H12C20S (P-1): solving for the pressure at a given effective electron mass

For H12C20S (P-1), which pressure brings the effective electron mass to 0.477 mₑ, within 0.020 mₑ? Each trial is an rVV10 calculation in the unnamed plane-wave code. The available settings are 0, 1, 2 and 3 GPa. There are no runs at any other setting.

First run, at 0 GPa: 0.888 mₑ. We started at one end of the settings and landed too high. So the search continues on the only side left, with 2 GPa, giving 0.567 mₑ. On a straight line through the last two results, the target sits at about 2.6 GPa. At 3 GPa, the nearest setting, we get 0.482 mₑ. Inside the tolerance. The search finishes after three runs.